Which of 13 crystals of four elements has a transverse speed of sound of 2.297 km/s, within 0.070 km/s? To answer this, the transverse speed of sound is calculated for one candidate at a time with PET-OMat-S in UPET.

For each candidate, the volume per atom is already known from previous calculations and is tabulated below.

| candidate | volume per atom (Å³) |
|---|---|
| VPt7Si5Ge3 (Pm) | 15.75 |
| In4SbAs2P (Pm) | 30.49 |
| MnFePdPt (Pmmm) | 14.38 |
| CoPdSiGe (Pm) | 14.04 |
| TiMnCo4Sn2 (P4/mmm) | 13.81 |
| Mn6FePtN2 (P4/mmm) | 11.52 |
| SrLi4Se2I2 (P4/mmm) | 28.70 |
| Al3InCo2Ni2 (I4mm) | 12.77 |
| Mn2AlCo4Ge (P4/mmm) | 11.64 |
| AlFe2SbO6 (R3) | 10.72 |
| Fe4Co5NiRu2 (I4/mmm) | 11.63 |
| Al3CoNiRh (Immm) | 12.48 |
| Sc3Al2InN6 (Cm) | 10.84 |

In earlier results for crystals of four elements, a lower transverse speed of sound was mostly found where the volume per atom was larger. This relation, limited to crystals of four elements, is used to select candidates. Beginning with Al3InCo2Ni2, the result is 2.939 km/s. The result is above the target, which points to a crystal with a larger volume per atom. MnFePdPt, whose volume per atom is 14.38 Å³, gives 2.344 km/s. Being within the tolerance, this crystal satisfies the search, and no further candidates are examined.